On the shear strain between [010] and [100] required for a given minimum direct gap of Sc2InN3 (C2/m)

For Sc2InN3 (C2/m), the shear strain between [010] and [100] is sought at which the minimum direct gap equals 0.76 eV within a tolerance of 0.01 eV. The calculations are done with RPBE in SIESTA 5.4.2. Before these calculations, the structures were relaxed with PBEsol. A run may be performed at each of the settings 0, +1.5, +3 and +4.5 %, but at no other setting.

The first run, at 0 %, gives 0.86 eV. The first run, at the extreme setting, gave a value that was too high, which leaves only one direction open. The run at +3 % comes next and yields 0.78 eV. Since the last step went the right way but fell short, the next run is at +4.5 %. It yields 0.72 eV. Since +3 % and +4.5 % are adjacent settings whose results enclose the target of 0.76 eV, and neither lies within the tolerance, no suitable setting exists. The best available is +3 %, giving 0.78 eV. A linear estimate between the two results puts the target at about +3.5 %.

The following table records each of the runs described above, in the order in which they were made.

```
strain (%),minimum direct gap (eV)
0,0.86
3,0.78
4.5,0.72
```